### Tuning the lattice parameter c of KBiF6 (P4_2/mcm) through the pressure

The target for KBiF6 (P4_2/mcm) is a lattice parameter c of 8.786 Å, within 0.070 Å. The setting to find is the pressure, and WC calculations in SIESTA are used for it. Only a fixed set of settings can be run here: 0, 2, 4 and 8 GPa.

A first run at 0 GPa comes out at 9.799 Å. The value so far is too high. Since pressure usually shortens the lattice parameters, the next setting to try is 2 GPa. It gives 9.193 Å.

The linear estimate from the last two runs is about 3.3 GPa. The closest available setting is 4 GPa, and it gives 8.831 Å. Good enough. The search is finished.

For reference, the full set of runs in the order they were done:

```
pressure (GPa)	c (Å)
0	9.799
2	9.193
4	8.831
```